At which strain along [010] under uniaxial stress does the volume per atom of GeSnO4 (Cmmm) reach 11.31 Å³, within 0.02 Å³? Calculations with PBE+D3 in CP2K 2026.2 answer this. Runs could be performed at -1.2, 0, +1.2 and +2.4 % and at no other settings.

To begin with, a run at 0 % gives 11.19 Å³. Here the value was too low, and stretching a crystal usually gives it more volume. The next setting chosen on that basis was +1.2 %, giving 11.31 Å³. Since this is within the tolerance of the target value, the search was complete after two runs.